Calculations with VASP at the r2SCAN level are used to find the strain along [11-20] under uniaxial stress at which SiSn3O8 (R-3) has a volume per atom of 10.16 Å³ ± 0.01 Å³. Runs exist for 0, +1, +2 and +3 % only. Other settings are not covered.

At 0 %, the first calculation yields 10.07 Å³. Value so far: too low. Physically, stretching a crystal usually gives it more volume. The search therefore moves to +1 %, with the result 10.12 Å³.

The last two runs, joined by a straight line, give an estimate of +1.8 %. At +2 %, the nearest setting available, the result is 10.16 Å³. This is within the tolerance, and the search ends.